The minimum direct gap of SiGe (wurtzite) is to reach 1.0 eV within 0.1 eV. The thickness of a hydrogen-capped film with (10-10) faces needed is found by calculations with LDA in SIESTA 5.4.2. The structures used had been relaxed with r2SCAN. Runs are possible only at 6.8, 10.2, 13.6 and 16.9 Å.

Starting at 10.2 Å, the result is 0.8 eV. The result is too low, but a single run does not give the direction. At 16.9 Å: 0.6 eV. That step moved away from the target. At 6.8 Å, on the other side, the result is 1.1 eV. The search is complete after three runs, as this result lies within tolerance.